## A crystal with a prescribed electron affinity from among films with (11-20) faces

Which of 10 films with (11-20) faces reaches an electron affinity of 2.119 eV, within 0.090 eV? To answer this, I computed the electron affinity of one candidate at a time with HSE06 in VASP 6.6.1. For the geometries, I used structures relaxed beforehand with a different method, PBEsol. Table 1 lists the band gap of each candidate, taken from earlier calculations.

| candidate | crystal structure | film | band gap (eV) |
|---|---|---|---|
| Al5As2P3(11-20) | R3m | 3.9 Å | 2.843 |
| AlAs(11-20) | wurtzite | 6.0 Å | 1.626 |
| Al3AsP2(11-20) | P3m1 | 9.8 Å | 1.549 |
| Ge3TeSeS(11-20) | P3m1 | 4.0 Å | 1.486 |
| PbS(11-20) | NiAs type | 8.1 Å | 1.457 |
| Al3GaSb4(11-20) | R3m | 4.4 Å | 1.942 |
| Si3SnC4(11-20) | P3m1 | 6.4 Å | 1.660 |
| Hg3Te2Se(11-20) | P3m1 | 4.5 Å | 1.924 |
| ScAlN2(11-20) | P3m1 | 6.7 Å | 3.244 |
| GaSb(11-20) | wurtzite | 8.6 Å | 1.495 |

Among films with (11-20) faces, a larger band gap has in earlier calculations mostly gone together with a smaller electron affinity, and I relied on this to choose the next candidate. I started the search with Hg3Te2Se(11-20), whose electron affinity came out as 3.607 eV. With the result too high, I selected ScAlN2(11-20), which has a larger band gap of 3.244 eV. It yielded 1.818 eV. A straight line through the last two results puts the target at a band gap of about 3.022 eV. Of the remaining candidates, Al5As2P3(11-20) comes closest, at 2.843 eV, and it gave 3.513 eV. After three runs, the search ends without a match. The results so far, together with the rule that guided the search, place the wanted crystal at a band gap between 2.843 eV and 3.244 eV, yet none of the untried candidates falls in that interval. The closest value I obtained was 1.818 eV, for ScAlN2(11-20).